The substitution energy across point defects in crystals that contain tungsten and the search for a match

Among 13 point defects in crystals that contain tungsten, we look for one with a substitution energy of −1.448 eV, within 0.200 eV, calculating the substitution energy with r2SCAN in the unnamed plane-wave code for one candidate at a time.

We start from the change in volume per atom values of the candidates, which earlier calculations have already provided.

\begin{tabular}{lrrr}
\hline
candidate & crystal structure & defect & change in volume (\%) \\
\hline
RuWO4 & P-42\_1m & F-doped, cell of 24 atoms & 1.8 \\
Ti3WC2 & Ima2 & N-doped, cell of 24 atoms & -0.8 \\
W2MoSi6 & C2/m & Bi-doped, cell of 45 atoms & 2.3 \\
TaW3Si8 & I4/mmm & As-doped, cell of 24 atoms & 0.8 \\
NbWMo & P3m1 & Ti-doped, cell of 27 atoms & -0.5 \\
TiW7 & P2/m & V-doped, cell of 32 atoms & -0.5 \\
W3Si5Ge & Fmm2 & Zr-doped, cell of 27 atoms & 2.2 \\
WC & Immm & O-doped, −1.5\% biaxial strain in the (110) plane, cell of 32 atoms & 1.3 \\
TaWC & P3m1 & O-doped, cell of 27 atoms & 0.3 \\
Ta2WMoC4 & Amm2 & N-doped, cell of 24 atoms & -0.5 \\
WB2 & P6\_3/mmc & V-doped, cell of 48 atoms & -0.6 \\
Ti3WC4 & R-3m & Ta-doped, cell of 32 atoms & 0.6 \\
WMo3N4 & Cm & Sn-doped, cell of 32 atoms & 1.7 \\
\hline
\end{tabular}

Earlier work on point defects in crystals that contain tungsten shows that their change in volume per atom and substitution energy mostly rise together: a larger change in volume per atom tends to mean a higher substitution energy. This informs our choice.

The first candidate is V-doped TiW7, with a substitution energy of 0.003 eV. The value lies above the target, so we move to N-doped Ti3WC2, whose smaller change in volume per atom of −0.8 % should help. It gives −1.334 eV. This is close enough to −1.448 eV to satisfy the tolerance, and we take this crystal as the result.